The thickness of a film with (100) faces at which the density of states near the Fermi level of Ta3Ga2 (P4/mbm) reaches 0.94 states/eV per atom, within 0.02 states/eV per atom, is determined from RPBE calculations performed with GPAW 26.7.0. The crystal structures had been relaxed beforehand with PBEsol. The search was confined to the discrete settings 3.4, 6.8, 10.2 and 13.7 Å.

A value of 0.76 states/eV per atom results from the initial calculation at 6.8 Å. This falls short of the target, and with only one run available the direction of change is unknown. A run at 10.2 Å gives 0.65 states/eV per atom. The last step went in the wrong direction, so 3.4 Å, on the other side, is tried next, giving 0.95 states/eV per atom. The result falls within the tolerance, and the search was terminated at this point.